Goal: find the strain along [11-20] under uniaxial stress at which C (R-3m) has a volume per atom of 9.168 Å³, within 0.008 Å³. We use rVV10 calculations in the unnamed code. The data set covers -1, -0.5, 0, +0.5 and +1 % and no other settings.

First run: at −0.5 %, 9.044 Å³. The current value is too low. The next setting is +0.5 %, because stretching a crystal usually gives it more volume. The result is 9.129 Å³. Drawing a straight line through the last two results puts the target near +0.96 %. The closest setting we can use is +1 %. The result is 9.172 Å³. This matches the target of 9.168 Å³ within the tolerance. The search stops after three runs.